A target surface energy among films with (110) faces that contain iron

A surface energy of 1.913 J/m², within 0.040 J/m², is sought among 11 films with (110) faces that contain iron. Candidates are calculated one after another with PBEsol in the unnamed code.

For each candidate, the mean nearest-neighbour distance was calculated earlier. These values appear below.

| candidate | crystal structure | film | mean nearest-neighbour distance (Å) |
|---|---|---|---|
| MnFePdSi(110) | F-43m | 4.1 Å | 2.3998 |
| Fe5Ni4Pt(110) | P4/mmm | 3.6 Å | 2.4022 |
| Al5Fe3(110) | P4/mmm | 4.1 Å | 2.4844 |
| MnFeNiPt(110) | P4mm | 7.6 Å | 2.4645 |
| Fe5Co2Ni3(110) | P2/m | 4.3 Å | 2.3848 |
| FeCo2Ni3(110) | P4mm | 5.2 Å | 2.4144 |
| FeNi2(110) | I4/mmm | 3.5 Å | 2.3826 |
| V2AlFe3(110) | P4/mmm | 8.0 Å | 2.3473 |
| Fe2CoNiB2(110) | Fmm2 | 5.3 Å | 2.0329 |
| FeNi(110) | P4/mmm | 7.0 Å | 2.4295 |
| FeCoB(110) | Fmmm | 3.6 Å | 1.9567 |

The search was guided by earlier results for films with (110) faces that contain iron. In these, the surface energy is mostly lower where the mean nearest-neighbour distance is larger.

First, Fe5Co2Ni3(110) is tried. It gives a surface energy of 2.614 J/m². The result is above the target. So the next candidate has a larger mean nearest-neighbour distance: Al5Fe3(110), at 2.4844 Å. It gives 1.919 J/m². This is the crystal that was looked for. No further crystals were checked.